For LiAlH4 (I4_1/a), the strain along [001] under uniaxial stress is varied until the volume per atom is within 0.01 Å³ of 8.34 Å³. All runs use PBEsol in GPAW. Calculations are available only at -1, 0, +1 and +2 %.

At 0 %, the first calculation yields 8.40 Å³. Value so far: too high. Physically, stretching a crystal usually gives it more volume. The search therefore moves to −1 %, with the result 8.34 Å³. This is within the tolerance, and the search ends.